Among 13 crystals of space group P-6m2, one is sought whose density of states near the Fermi level equals 0.43 states/eV per atom to within 0.01 states/eV per atom. Candidates are calculated one by one with rev-vdW-DF2 in VASP 6.6.1. Prior to the calculations, each structure was relaxed using PBE+D3(BJ).

The candidates and their known mean atomic masses are listed here.

```
candidate,mean atomic mass (u)
NbPI,83.59
NbMoS4,52.85
NbBiAs2Cl2,87.11
TaBi2SbI2,162.41
NbPF,47.63
ReMoSe4,99.67
VMoS4,45.86
ReWSe4,114.32
ReMoSe2S2,84.04
TaBiAs2Cl2,101.78
TiReSe4,91.66
NbPBr,67.93
BiSbAs2Cl2,91.91
```

In earlier results for crystals of space group P-6m2, the mean atomic mass and the density of states near the Fermi level mostly rise together: a higher mean atomic mass comes with a higher density of states near the Fermi level. The search uses this.

The first candidate is TaBi2SbI2. Its density of states near the Fermi level comes out as 0.70 states/eV per atom. The result exceeds the target. The next candidate should have a lower mean atomic mass, and ReWSe4, at 114.32 u, is chosen. It yields 0.56 states/eV per atom. The last two results, taken on a straight line, point to a mean atomic mass near 69.66 u. The next candidate is therefore NbPBr, at 67.93 u, which gives 0.45 states/eV per atom. By a linear estimate from the last two results, the target corresponds to a mean atomic mass near 59.50 u. NbMoS4, with 52.85 u, is the closest remaining candidate and gives 0.43 states/eV per atom. This is the crystal sought. The search ends after four runs.